In this exercise, the strain along [0001] under uniaxial stress is varied until the density of Y2C (R-3m) equals 4.68 g/cm³ within 0.01 g/cm³. The values are calculated with PBEsol using GPAW. The admissible settings for a run are -3, -1.5, 0, +1.5 and +3 %. No other values can be treated.

Starting at 0 %, we obtain 4.74 g/cm³. As the value found so far is too high and stretching a crystal usually lowers its density, the search continues with +3 %. The result at this setting is 4.63 g/cm³. A straight line through the last two runs reaches the target at about +1.6 %. The nearest available setting is +1.5 %, which gives 4.68 g/cm³. The result therefore meets the target within the tolerance. In total, three runs were needed.